# Searching crystals of space group C2 that contain oxygen for a target volume per atom

I looked for a crystal among 12 crystals of space group C2 that contain oxygen with a volume per atom of 13.189 Å³, give or take 0.200 Å³. Each candidate was calculated in turn with PBEsol in SIESTA. I had the mean atomic mass for every candidate beforehand. Here it is:

| candidate | mean atomic mass (u) |
|---|---|
| FeCuP2O7 | 26.67 |
| KInH2O2 | 31.32 |
| MgSi2SnO7 | 28.29 |
| Ba2Zn3PbO6 | 64.50 |
| LuYSi2O7 | 39.28 |
| Ga2Cd4AgAuO8 | 63.87 |
| BaZn3Pb2O6 | 70.32 |
| LaYSi2O7 | 36.00 |
| LuScSi2O7 | 35.28 |
| Li4Al3GaO8 | 19.15 |
| V2ZnCdO7 | 35.61 |
| Si2GeO6 | 24.98 |

The choice follows a trend seen earlier among crystals of space group C2 that contain oxygen, where a higher mean atomic mass mostly goes with a larger volume per atom.

For Ba2Zn3PbO6, the first one I calculated, the volume per atom is 16.197 Å³. That is too high, so next is a crystal with a lower mean atomic mass: LaYSi2O7, with 36.00 u. It gives 13.585 Å³. From a linear estimate over the last two runs, the mean atomic mass should be about 31.68 u. The closest remaining candidate is KInH2O2 at 31.32 u, which gives 13.555 Å³. Above the target, so I went to a lower mean atomic mass. MgSi2SnO7 (28.29 u) gives 11.397 Å³. After four runs, the search ends without a match. Going by the results so far and the rule I used to pick candidates, the crystal I am after should have a mean atomic mass between 28.29 u and 31.32 u, but none of the untried candidates falls in that range. The closest I got was KInH2O2, at 13.555 Å³.